Control of the minimum direct gap of AlN (rock salt) through the strain along [001] under uniaxial stress

I searched for the strain along [001] under uniaxial stress at which the calculated minimum direct gap of AlN (rock salt) equals 5.650 eV within 0.010 eV. All runs used PBEsol in VASP 6.6.1. I could run the calculations only at the following settings: -1.5, -0.75, 0, +0.75 and +1.5 %.

The first run, at +0.75 %, gave 5.557 eV. As the result was below the target and its direction of change was not yet known, I tried 0 % next and obtained 5.653 eV. This is within the tolerance, so the search ended there after two runs.